## Finding the biaxial strain in the (001) plane at which TiO2 (I4_1/amd) reaches a given volume per atom

Our task is to locate the biaxial strain in the (001) plane that brings the volume per atom of TiO2 (I4_1/amd) to 11.296 Å³, within 0.006 Å³, by means of PBEsol calculations in VASP. Runs may be carried out at -3, -2, -1 and 0 %, and at no other settings.

We begin at 0 %, which yields 11.347 Å³. As the value found so far is too high and stretching a crystal usually gives it more volume, the search continues with -1 %. The result at this setting is 11.300 Å³. This agrees with the target within the tolerance, and the search concludes.